We ask at which biaxial strain in the (0001) plane the mean nearest-neighbour distance of V2InC (P6_3/mmc) reaches 2.265 Å within 0.002 Å, and answer this with r2SCAN calculations in VASP 6.6.1. We compute this quantity only at -3, -1.5, 0, +1.5 and +3 %.

Starting at 0 %, we obtain a value of 2.250 Å.

So far the value is too low. The known trend that stretching a crystal usually moves its atoms apart points toward +1.5 %, and the run there produces 2.258 Å.

A straight line through the last two runs reaches the target at about +2.8 %. The nearest available setting, +3 %, gives 2.264 Å.

This result lies within the tolerance, and the search ends.